**Tuning the transverse strain of CdSnS3 (R3m) by strain along [1-100] under uniaxial stress**

I need the strain along [1-100] under uniaxial stress at which CdSnS3 (R3m) has a transverse strain of 1.062 %, with a tolerance of 0.100 %. To find it I ran PBE+D3(BJ) calculations in GPAW at several settings. The settings open to me are -3, -1.5, +1.5 and +3 %. Nothing in between can be run.

The first run, at -1.5 %, gives 0.652 %. The value so far is too low. Since a crystal that is stretched in one direction usually shrinks across it, I moved to -3 %, which gave 1.343 %. I found no setting that works. -3 % and -1.5 % are adjacent settings whose results bracket 1.062 %, yet both miss it by more than the tolerance. The nearer one is -3 %, at 1.343 %. Linear interpolation puts the target at roughly -2.4 %.